We search 12 crystals of space group Pmn2_1 that contain lead for a mean nearest-neighbour distance of 2.58 Å, allowing a deviation of 0.04 Å. The calculations, one candidate at a time, use PET-OMat-S in UPET. For each candidate we already know the mean atomic mass, as listed below.

| candidate | mean atomic mass (u) |
|---|---|
| CaPbH4 | 41.9 |
| Pb2SeS | 131.4 |
| Sr4PdPb | 110.7 |
| Pt2GePb | 167.5 |
| TiNiGePb | 96.6 |
| Hf2SiPb | 148.1 |
| ZnCu2PbS4 | 66.0 |
| Ge2SnPb | 117.8 |
| SnPbCl4 | 78.0 |
| Ti2SiPb | 82.8 |
| Cs2SnPbI6 | 135.3 |
| Pd2GePb | 123.2 |

Earlier results for crystals of space group Pmn2_1 that contain lead show that those with a higher mean atomic mass mostly have a larger mean nearest-neighbour distance, and we use this to guide the choice of candidates.

Our first choice is Cs2SnPbI6. Its mean nearest-neighbour distance is 3.34 Å. The result lies above the target. Following the rule of thumb, we pick a crystal whose mean atomic mass is lower, namely CaPbH4 (41.9 u), and obtain 2.29 Å. A straight line through the last two results puts the target at a mean atomic mass of about 67.7 u. Nearest remaining: ZnCu2PbS4 (66.0 u), which gives 2.35 Å. Too low. A crystal with a higher mean atomic mass should bring us closer, so we try TiNiGePb with 96.6 u, which gives 2.63 Å. A straight line through the last two results puts the target at a mean atomic mass of about 91.1 u. Of the candidates left, Ti2SiPb is closest, at 82.8 u. It gives 2.59 Å. The search among the crystals is complete, since this one meets the target of 2.58 Å.